Finding the strain along [001] under uniaxial stress that gives AlCoNiPt (Pmmm) a target density

The question here is which strain along [001] under uniaxial stress brings the density of AlCoNiPt (Pmmm) to 11.562 g/cm³ within 0.006 g/cm³, and we address it with PBEsol in VASP. Runs were possible at -2, -1, 0, +1 and +2 % and at no other settings, which limits the question to these points.

The first run, at 0 %, gives 11.550 g/cm³. The value so far was too low. Because stretching a crystal usually lowers its density, the next run used −1 %, which gave 11.579 g/cm³. The search ended without a match. The target of 11.562 g/cm³ lies between the results for −1 % and 0 %, which are adjacent among the available settings, yet both miss it by more than the tolerance. The nearest result is 11.550 g/cm³, for 0 %, and linear interpolation places the target at about −0.4 %.